Task for CuSbSe2 (Pnma): tune the biaxial strain in the (001) plane until the minimum direct gap hits 0.479 eV, within 0.010 eV. All runs use PBE in GPAW 26.7.0 with local orbitals. Before these calculations, another method, r2SCAN, relaxes the crystal structures. The setup allows runs at -1.5, 0, +1.5 and +3 % and at no other settings.

We begin with -1.5 %, which yields 0.585 eV.

The first run sits at an end of the available settings and comes out too high. That leaves settings on one side only. Next is +1.5 %, which gives 0.480 eV. That is within the tolerance. The search takes two runs in total.